Using PBEsol in VASP, I searched for the biaxial strain in the (001) plane at which K2Zn6O7 (P4_2/mnm) has a volume per atom of 12.99 Å³, within 0.01 Å³. I can only run the calculation at the following settings: -2.4, -1.6, -0.8 and 0 %.

My first run was at −0.8 %, and the result is 12.88 Å³.

The current value is too low. From physics, stretching a crystal usually gives it more volume. The next setting is therefore 0 %, and there the value is 12.98 Å³. With this result the search is finished, after two runs in total.